**Which of the crystals of space group P-43m has the wanted band gap?**

Using PBEsol in Quantum ESPRESSO, I calculate the band gap of one candidate at a time until one of 12 crystals of space group P-43m reaches 0.80 eV, within 0.08 eV.

Earlier calculations give the formation energy of each candidate, listed in the table below.

| candidate | formation energy (eV/atom) |
|---|---|
| Li4Zn4PN3 | -0.3051 |
| Nb4Fe4SbAs3 | -0.5034 |
| Mg3Sb2P4 | -0.0829 |
| Y4MgP4O | -1.4786 |
| Mg4Ag4Sb3As | -0.2406 |
| VCu3S4 | -0.6369 |
| Mg3ZnTe4 | -0.7004 |
| TaNbTl6Se8 | -0.5112 |
| GaIn3Sb4 | -0.0790 |
| CsHfCu3Se4 | -0.4857 |
| K4SnTe4 | -0.7244 |
| Zr3SiO8 | -3.3603 |

For crystals of space group P-43m, earlier results suggest that the band gap is mostly smaller where the formation energy is higher. I let this guide the search.

My first calculation is for Zr3SiO8, and it gives 3.94 eV. To bring the value down, I go to a crystal with a higher formation energy: K4SnTe4 (-0.7244 eV/atom). It gives 0.77 eV. This crystal meets the requirement, so no further candidates need to be checked.